Search among 10 films with (110) faces that contain zinc for a work function of 4.72 eV, tolerance 0.05 eV. Each candidate run separately with PBEsol in VASP. The table lists the mean nearest-neighbour distance for each candidate. These values come from earlier calculations.

| candidate | crystal structure | film | mean nearest-neighbour distance (Å) |
|---|---|---|---|
| ZnCoRuGe(110) | F-43m | 4.1 Å | 2.48 |
| Sc3Ta3Zn2AlGa3(110) | – | 7 Å, Zn at the surface | 2.71 |
| ZnO(110) | rock salt | 9.0 Å | 2.05 |
| Ca2ZnHg(110) | – | 10 Å, Zn at the surface | 3.08 |
| MnZn(110) | CsCl type | 10.4 Å | 2.54 |
| ZnIrRuSn(110) | P4mm | 8.8 Å | 2.62 |
| CaHfZnIr(110) | F-43m | 7.0 Å | 2.73 |
| Zn2Pb3Bi5(110) | – | 12 Å, Zn at the surface | 3.23 |
| ZrHfZn(110) | I4mm | 4.5 Å | 2.82 |
| MgScZnPt(110) | – | 9 Å, Mg at the surface | 2.72 |

Among films with (110) faces that contain zinc, earlier results link a larger mean nearest-neighbour distance to a smaller work function in most cases. The choice follows this.

Began with Zn2Pb3Bi5(110), which gives 4.27 eV. Too low a result points to a smaller mean nearest-neighbour distance, and ZrHfZn(110), at 2.82 Å, is calculated next, yielding 4.24 eV. Wrong direction with ZrHfZn(110), despite its mean nearest-neighbour distance. Keep searching. Under target, so smaller mean nearest-neighbour distance next. Candidate MnZn(110), mean nearest-neighbour distance 2.54 Å. Result: 4.75 eV. The crystal we looked for is found. The search ends.